Screening of films with (11-20) faces that contain tin for a target density of states near the Fermi level

This section describes a search among 11 films with (11-20) faces that contain tin for a density of states near the Fermi level of 0.632 states/eV per atom (tolerance 0.010 states/eV per atom). Candidates were calculated sequentially with PBEsol in Quantum ESPRESSO. Earlier calculations provide the mean nearest-neighbour distance for every candidate. These values are collected in the following table.

| candidate | crystal structure | film | mean nearest-neighbour distance (Å) |
|---|---|---|---|
| SnPb(11-20) | R-3m | 10.2 Å | 3.1989 |
| CuPtSn2(11-20) | P-3m1 | 8.2 Å | 2.6322 |
| SnGeSiC(11-20) | P3m1 | 5.6 Å | 2.0447 |
| SnBi(11-20) | – | 9 Å, Sn at the surface | 3.0534 |
| GeSnPbC(11-20) | P3m1 | 6.1 Å | 2.1911 |
| AlAu2Sn(11-20) | P-6m2 | 4.1 Å | 2.5943 |
| ZnSnTeC(11-20) | R3m | 5.6 Å | 2.1223 |
| CuAuSn2(11-20) | P-3m1 | 8.5 Å | 2.6475 |
| SiSn(11-20) | NiAs type | 3.8 Å | 2.7265 |
| Nb2CoCuSn2(11-20) | P3m1 | 6.5 Å | 2.5565 |
| Cu2AgSn(11-20) | P-6m2 | 4.1 Å | 2.4880 |

For films with (11-20) faces that contain tin, earlier calculations indicate that the density of states near the Fermi level is mostly higher where the mean nearest-neighbour distance is larger. This relation informed the order in which candidates were examined.

The first candidate is CuPtSn2(11-20), for which the density of states near the Fermi level comes out at 0.541 states/eV per atom. Since the result is too low, a candidate with a larger mean nearest-neighbour distance was selected, namely SiSn(11-20) (2.7265 Å), which gives 0.626 states/eV per atom. Its value matches the target of 0.632 states/eV per atom within the tolerance, so this is the crystal being looked for.